# Finding the biaxial strain in the (010) plane that gives TiBr2F2 (Cmmm) the volume per atom I want

The question is at which biaxial strain in the (010) plane the volume per atom of TiBr2F2 (Cmmm) reaches 24.873 Å³, within 0.050 Å³, and PBE+D3(BJ) calculations in VASP 6.6.1 are used to find it. Runs are only possible at -0.8, 0, +0.8 and +1.6 %, so the answer has to come from one of those settings.

A first calculation at −0.8 % comes out at 24.195 Å³. Because stretching a crystal usually gives it more volume, a result that is too low points toward +0.8 %. Running that setting gives 24.895 Å³. The result is within the tolerance, which ends the search after two runs. Between the runs, an interpolation puts the exact value of 24.873 Å³ at roughly +0.750 %.